A target band gap among crystals of space group P-43m

Among 10 crystals of space group P-43m, we look for one with a band gap of 3.0 eV, within 0.1 eV. The band gap is calculated for one candidate at a time with r2SCAN in VASP 6.6.1. The mean atomic mass needs no new calculation, since it is known for every candidate. Here it is.

| candidate | mean atomic mass (u) |
|---|---|
| MgMn3Te4 | 87.44 |
| LuSc3N4 | 45.73 |
| Al3InN4 | 31.47 |
| Nb2Cd3Bi4 | 151.00 |
| GaIn3P4 | 67.26 |
| B4As3P | 37.37 |
| NbCu3S4 | 51.47 |
| Ge3Sn4C | 88.09 |
| Mg3ZnO4 | 25.29 |
| Na3SrYSe4 | 62.38 |

For crystals of space group P-43m, earlier results suggest a useful rule: where the mean atomic mass is higher, the band gap is mostly smaller. This helps decide which candidate to try.

1. For Ge3Sn4C, tried first, the band gap is 0.0 eV.
2. To bring the value up toward the target, we take Mg3ZnO4, with a lower mean atomic mass of 25.29 u. Its result is 3.4 eV.
3. A straight line through the last two results puts the target at a mean atomic mass of about 32.68 u. Of the candidates left, Al3InN4 comes nearest (31.47 u), and it gives 3.0 eV.

This result is within the tolerance, and so this crystal is the answer to the search.